Which biaxial strain in the (010) plane gives SnSiO4 (Cmmm) an in-plane stress of -5.70 GPa? A result within 1.00 GPa counts as a hit. Runs are made with PBEsol in VASP 6.6.1. Settings in between cannot be run. The allowed settings are -1.5, -0.75, +0.75 and +1.5 %.

A first run at -1.5 % gives -11.77 GPa.

Our value is too low. It is known that more stretching needs more tensile stress. This points to -0.75 % as the next setting. With -0.75 %, the value is -5.65 GPa.

This value is close enough to the target. No further runs are needed.